The task is to find which of 12 crystals of four elements has a minimum direct gap of 0.909 eV, within 0.040 eV. The minimum direct gap is calculated for one candidate at a time with PBE+D3(BJ) in VASP.

Values of formation energy for each candidate, from earlier calculations, are listed below.

```
candidate           formation energy (eV/atom)
TiCdCl2O2 (Pmm2)                       -1.8993
AlGa2InTe4 (P3m1)                      -0.2794
Mo4Te2Se3S3 (P3m1)                     -0.6565
HfSn3Se6S2 (P3m1)                      -0.6624
HfGa2CdO6 (P-3m1)                      -2.1517
CuSbP2Se6 (C2)                         -0.0996
Hf2TiSnS8 (Cm)                         -1.2932
Bi3SbTe3Se3 (Pm)                       -0.2611
HgPbTeSe (P6_3mc)                      -0.0832
MgCdSnO3 (P4mm)                        -1.4977
AlGa2InSe4 (P3m1)                      -0.5459
LiBiSO (P4/nmm)                        -1.2513
```

The selection uses a trend from earlier results for crystals of four elements: where the formation energy is higher, the minimum direct gap is mostly smaller.

1. Starting with AlGa2InTe4, the result is 0.578 eV.
2. Since the value is below the target, HfSn3Se6S2 is chosen next for its lower formation energy of -0.6624 eV/atom. It yields 0.893 eV.

This is the required crystal. The search is complete after two runs.